At which biaxial strain in the (0001) plane does GaN (wurtzite) reach a minimum direct gap of 1.90 eV, within 0.01 eV? We answer this with PBEsol calculations in VASP 6.6.1. The available settings are -1.5, -0.75, 0, +0.75 and +1.5 %, and runs are limited to these.

The first run, at +0.75 %, gives 1.84 eV.

Since the result falls short and a single run cannot show the direction, we probe 0 %. The result is 1.90 eV. This lies within the tolerance of the target, so the search ends after two runs.